For Si2Ge3SnN8 (Pm), the volume per atom depends on the biaxial strain in the (001) plane. The search seeks a volume per atom of 12.025 Å³, within 0.030 Å³. The calculations use Quantum ESPRESSO 7.5 with PBEsol. Calculations are available only at -1.6, -0.8, 0, +0.8 and +1.6 %.

The search starts at 0 %. This gives 12.292 Å³. The last result was too high. In general, stretching a crystal usually gives it more volume. This led to −0.8 % as the next setting, with a result of 12.158 Å³. The last two runs define a straight line. It meets the target at about −1.59 %. The next run is at −1.6 %, the nearest setting. The result is 12.022 Å³. This is close enough to the target. The search took three runs in all.

The following table summarizes the runs. Their order is the order in which they were made.

| strain (%) | volume per atom (Å³) |
|---|---|
| 0 | 12.292 |
| −0.8 | 12.158 |
| −1.6 | 12.022 |